The question addressed is which of 13 crystals of space group R3m reaches a minimum direct gap of 1.628 eV, within 0.200 eV. The minimum direct gap is obtained candidate by candidate from PBE+D3(BJ) calculations in Quantum ESPRESSO.

Earlier calculations provide the volume per atom for every candidate, as given in the following table.

| candidate | volume per atom (Å³) |
|---|---|
| InBSbP | 21.618 |
| AlBPN | 11.364 |
| MgHgTeSe | 30.526 |
| AlBSbP | 19.207 |
| ZnAl2S4 | 19.086 |
| InBi2SbS6 | 24.123 |
| RbClO3 | 17.915 |
| Ga4TeSeS2 | 24.049 |
| Bi2Sb2Se3S3 | 25.839 |
| KClO3 | 16.520 |
| Bi4Te3S3 | 29.167 |
| Al2O3 | 9.177 |
| AlInO3 | 11.962 |

For crystals of space group R3m, earlier results indicate that the minimum direct gap is mostly smaller where the volume per atom is larger. This trend is used to choose the next candidate.

The search begins with Bi2Sb2Se3S3, which gives 0.308 eV.

Since the result is too low, the search moves to a smaller volume per atom. The candidate InBSbP, whose volume per atom is 21.618 Å³, gives 0.650 eV.

Drawing a straight line through the two most recent results, one expects the target at a volume per atom of roughly 9.547 Å³. Among those left, Al2O3 (9.177 Å³) is nearest, and its result is 4.140 eV.

A linear estimate from the two latest results gives a volume per atom of approximately 18.132 Å³. Of the candidates not yet calculated, RbClO3 lies nearest at 17.915 Å³, and it yields 5.132 eV.

The value obtained for RbClO3 runs counter to the rule of thumb and lies further from the target. Other influences besides the volume per atom are thus at work, and the search goes on. As the result exceeds the target, the next candidate should have a larger volume per atom. AlBSbP, at 19.207 Å³, is chosen and yields 1.540 eV.

AlBSbP meets the target with 1.540 eV, after five runs.